The task is to find which of 14 crystals that contain aluminium has an effective hole mass of 0.367 mₑ, within 0.050 mₑ. The effective hole mass is calculated for one candidate at a time with PBE in CP2K. A prior relaxation with r2SCAN provided the crystal structures for these calculations. Values of the minimum direct gap, known from earlier calculations, are available for every candidate:

\begin{tabular}{lrr}
\hline
candidate & structure & minimum direct gap (eV) \\
\hline
AlGaIn6S8 & Amm2 & 0.87 \\
Al2GaAs3 & Imm2 & 1.41 \\
La2YAl3O9 & P-3m1 & 3.44 \\
Al2GaSb3 & Imm2 & 0.90 \\
ScAlBi2O6 & P4/mmm & 0.92 \\
SrZrAl2O6 & I-42m & 2.87 \\
ScAlO3 & C2/c & 3.98 \\
AlBP2 & P3m1 & 0.92 \\
ZrAl2O5 & Cmcm & 5.02 \\
Al3Ga3Sb4As2 & Cm & 0.43 \\
La2ScAlO6 & P4/mmm & 2.80 \\
Sc2AlN3 & Immm & 1.59 \\
LaAl2Bi5O12 & Cm & 2.71 \\
CaAl2C2 & P-3m1 & 1.88 \\
\hline
\end{tabular}

In crystals that contain aluminium, the effective hole mass is mostly larger when the minimum direct gap is larger, as earlier results show. The search uses this trend to pick candidates. Calculation of Al2GaSb3 comes first and gives 0.127 mₑ. Too low. The next candidate, Sc2AlN3, has a larger minimum direct gap of 1.59 eV and gives 0.392 mₑ. This crystal is the one that was looked for, and the search ends after two runs.